## Finding the biaxial strain in the (0001) plane that gives Bi4Te3S3 (R3m) the strain normal to the plane we want

At what biaxial strain in the (0001) plane does the strain normal to the plane of Bi4Te3S3 (R3m) reach 3.2 %, to within 0.3 %? In this example we answer that question with r2SCAN+D3(BJ) calculations in VASP 6.6.1. Runs are possible at -3, -1.5, +1.5 and +3 %, and at no other settings in between or beyond these.

The first run, at +3 %, gives -3.4 %. At the moment the value is too low. It helps to recall that a crystal that is stretched in a plane usually gets thinner across it. Following this, we choose -1.5 %, and the result is 1.6 %. If we draw a straight line through the last two results, it meets the target at roughly -2.9 %. We therefore run at -3 %, the closest available setting, and get 3.2 %. This is near enough to 3.2 %, so we stop after three runs.

For reference, here are all of the runs from this example, in the order we made them.

| strain (%) | normal strain (%) |
|---|---|
| 3 | -3.4 |
| -1.5 | 1.6 |
| -3 | 3.2 |